**A search among crystals of three elements for a chosen band gap**

This search looks among 9 crystals of three elements for a band gap of 6.83 eV within 0.20 eV. Candidates are taken one by one, and each is calculated with HSE06 in VASP 6.6.1. The structures were not relaxed with the method used for these calculations. They come from an earlier relaxation with PBEsol.

Each candidate is listed with its mean atomic mass, which is known beforehand.

```
candidate  structure  mean atomic mass (u)
NaYS2           R-3m                 44.00
Ga3InO6           R3                 42.00
Cs2ZrF6        P-3m1                 52.34
CaAgAs      P6_3/mmc                 74.29
Pb4Se3S       I4/mmm                137.22
YAl3O6            R3                 26.58
PtSeS         P2_1/c                102.04
BaPtO3        P6_3mc                 76.08
LiGaO2      P4_12_12                 27.17
```

Earlier results for crystals of three elements show that those with a higher mean atomic mass mostly have a smaller band gap, and we use this to guide the choice.

We start with LiGaO2, which gives 5.08 eV.

Because the last result is too low, the next choice is YAl3O6, a crystal with a lower mean atomic mass (26.58 u). It gives 6.84 eV.

This crystal meets the target within the tolerance, and no further candidates need to be checked.